Question: at which thickness of a film with (010) faces does the electron affinity of MgZnO2 (Pmc2_1) reach 3.061 eV, within 0.007 eV? Calculations with r2SCAN+rVV10 in the unnamed plane-wave code are used to answer it. Runs are possible only at the following settings: 5.6, 11.2, 16.8 and 22.4 Å.

Starting point: 11.2 Å, with a result of 3.026 eV. The result falls short of the target, and one run gives no direction. The second run, at 5.6 Å, yields 2.947 eV. That step went the wrong way. The next run, at 16.8 Å, lies on the other side and gives 3.059 eV. The value is within the tolerance. The search ends.